The target for AlIr (CsCl type) is a volume per atom of 13.193 Å³, within 0.020 Å³. The setting to find is the pressure, and MS2 calculations in VASP 6.6.1 are used for it. Calculations can be done at 0, 2.5, 5 and 10 GPa and at no other setting.

At 0 GPa, the result is 13.310 Å³. So far the result is too high. We know that pressure lowers the volume per atom. That points to 5 GPa, which gives 13.062 Å³. Going by a straight line through the last two results, the target should be near 2.4 GPa. At 2.5 GPa, the nearest setting, we get 13.183 Å³. That is within the tolerance, so the search stops here.